My aim in this section is to find the pressure at which HgTe (P3_221) attains a band gap of 1.186 eV, to within 0.020 eV. The calculations were done with GLLB-SC, using GPAW. The geometries come from an earlier relaxation with r2SCAN. Calculations are available only at the following settings: 0, 0.5, 1 and 2 GPa.

The first run, at 0.5 GPa, gives 0.976 eV.

That is too low, but from one point alone I cannot tell which direction raises it. I therefore tried 2 GPa and obtained 0.784 eV.

I reversed course and ran at 0 GPa, on the other side, because the previous step had gone the wrong way. The result there is 1.186 eV.

This meets the target of 1.186 eV within the tolerance, which concludes the search.